**Biaxial strain in the (001) plane required for a given mean nearest-neighbour distance of TiNb3O8 (C2/m)**

The question is which biaxial strain in the (001) plane brings the mean nearest-neighbour distance of TiNb3O8 (C2/m) to 2.0188 Å, within 0.0010 Å. It is answered by PBE calculations carried out with VASP. Runs are available at -4.5, -3, -1.5 and 0 % and at no intermediate or further settings.

A first run at -3 % results in 2.0124 Å.

So far the result is too low. From physics, stretching a crystal usually moves its atoms apart. Accordingly, -1.5 % was run next, and it gave 2.0188 Å.

Since this is close enough to 2.0188 Å, the search is complete.